This part of the data set records a search for the pressure that brings the static permittivity of Ba2ZrSnO6 (Fm-3m) to 26.31, to within 0.20, using calculations with PBEsol in VASP. Calculations in this data set can be run only at 0, 1.5, 3 and 4.5 GPa, and no intermediate settings are available.

At 0 GPa, the starting point, the calculation yields 28.37. The search began at one end of the settings, where the result turned out too high. Only one direction was left open after that, and the following run, at 1.5 GPa, gave 27.23. A linear estimate from the last two runs places the target near 2.7 GPa, so the next run is made at the nearest available setting, 3 GPa. It yields 26.27. This meets the target of 26.31 within the tolerance, and the search stopped after three runs in total.

The table below lists every run described above in the order in which it was carried out.

| pressure (GPa) | static relative permittivity |
|---|---|
| 0 | 28.37 |
| 1.5 | 27.23 |
| 3 | 26.27 |